The mean nearest-neighbour distance of Zn5CdSe3S3 (Cm) is to reach 2.386 Å, within 0.001 Å, by a suitable choice of biaxial strain in the (001) plane. Calculations with Stillinger-Weber in LAMMPS find it. Runs are possible only at -1.5, -1, -0.5 and 0 %.

Run 1, at -1.5 %, gives 2.382 Å. So far the result is too low, and stretching a crystal usually moves its atoms apart. This points to -0.5 %, which gives 2.390 Å. By a straight line through the last two runs, the target lies at about -1.00 %. Running -1 %, the closest available, yields 2.386 Å. This matches 2.386 Å within the tolerance, which ends the search.

All runs described above appear in the table below, in the sequence in which they were carried out.

```
strain (%)  mean nearest-neighbour distance (Å)
-1.5                                      2.382
-0.5                                      2.390
-1                                        2.386
```